Among 14 crystals with the cubic Laves structure, which one reaches a density of 9.458 g/cm³ within 0.400 g/cm³? The density is calculated for a single candidate at a time, using PBE in the unnamed plane-wave code. The mean atomic mass of each candidate is already known and is listed below.

```
candidate  mean atomic mass (u)
Ta2Br                    147.27
SiGe2                     57.78
RhOs2                    161.12
IrMo2                    128.04
GaIr2                    151.39
Cr2Re                     96.73
Cd2I                     117.24
V2Co                      53.61
CsRh2                    112.91
ZnFe2                     59.02
Zr2Ti                     76.77
Zr2Ta                    121.13
Tl2Cl                    148.07
AgBi2                    175.28
```

Earlier results for crystals with the cubic Laves structure show that those with a higher mean atomic mass mostly have a higher density, and we use this to guide the choice.

Our first choice is SiGe2. Its density is 4.967 g/cm³. The value is too low. CsRh2 has a higher mean atomic mass, namely 112.91 u, so it comes next, giving 8.604 g/cm³. A straight line through the last two results puts the target at a mean atomic mass of about 125.86 u. Of the candidates left, IrMo2 comes nearest (128.04 u), and it gives 13.547 g/cm³. Drawing a straight line through the last two points, we expect the target at a mean atomic mass of roughly 115.52 u. Cd2I, with 117.24 u, is nearest among those left. Its result is 6.597 g/cm³. Going by a linear estimate through the last two results, the target lies at a mean atomic mass near 121.69 u. Among the remaining crystals, Zr2Ta is closest with 121.13 u, and it gives 9.461 g/cm³. This crystal meets the target of 9.458 g/cm³ within the tolerance, which ends the search after five runs.